Here we search for the biaxial strain in the (001) plane that brings the band gap of Li3PO4 (Pnma) to 7.903 eV within 0.010 eV, using HSE06@PBE in GPAW 26.7.0. Before these calculations, the structures had been relaxed with PBEsol, which is not the method used for the values here. We can only run the calculation at the following settings: -3, -2, -1 and 0 %.

We start at -1 % and obtain 7.832 eV. The result falls short of the target. To see which way to go, we make a second run at 0 %, giving 7.755 eV. Drawing a straight line through the last two points, we expect the target at about -1.9 %. At -2 %, the nearest setting we can use, the result is 7.898 eV. With this, we are within the tolerance of the target, and no further runs are needed.